Task: determine the pressure for which the mean nearest-neighbour distance of Sb (R-3m) equals 2.9224 Å to within 0.0007 Å, using PBEsol calculations in the unnamed plane-wave code. We may carry out runs at 0, 0.5, 1, 1.5 and 2 GPa and at no intermediate or additional settings.

Starting at 1.5 GPa, the calculation gives 2.9155 Å. So far the result is too low, and pressure usually brings the atoms closer together. This points to 1 GPa, where we obtain 2.9196 Å. A straight line through the last two runs reaches the target at about 0.66 GPa. The nearest available setting is 0.5 GPa, which gives 2.9227 Å. That is close enough to the target, so we stop here.